This search aims to identify, among 14 crystals that contain niobium, one whose formation energy equals -0.2483 eV/atom within 0.0200 eV/atom. The formation energy of each candidate is computed individually with AM05 in VASP. The following table lists the candidates with their previously known mean atomic mass.

```
candidate    structure  mean atomic mass (u)
TaNbTe8           P422                   129
TaNbRhRu5         Pmm2                   110
NbMoSiC           P3m1                    57
NbW2Mo            P2/m                   139
NbPtSi2           Pmmm                    86
HfNb2N3          P-3m1                    68
TiTaNb2           P4mm                   104
TaNbSe8           P422                    91
Nb5VSn2          P-4m2                    94
Nb3W             Fm-3m                   116
Nb3Co3Si2Ge        P-6                    65
NbPdGe          P4/nmm                    91
NbAsSe4           Cmmm                    81
NbAlRu2         P4/mmm                    81
```

For crystals that contain niobium, the formation energy is mostly higher where the mean atomic mass is higher, according to earlier results. This relation informs the selection.

The search starts with TaNbRhRu5, for which the calculation gives -0.2232 eV/atom.

As the value is too high, a candidate with a lower mean atomic mass is selected, namely TiTaNb2, with 104 u. Its result is 0.0357 eV/atom.

With TiTaNb2, the search moved away from the target rather than toward it, in contradiction to the rule of thumb. Evidently more than the mean atomic mass is involved. The search is carried on from here. Because the result lies above the target, the choice falls on a crystal with a lower mean atomic mass, namely NbAsSe4 (81 u). The calculated value is -0.2307 eV/atom.

This crystal is therefore the one sought, and the search ends here.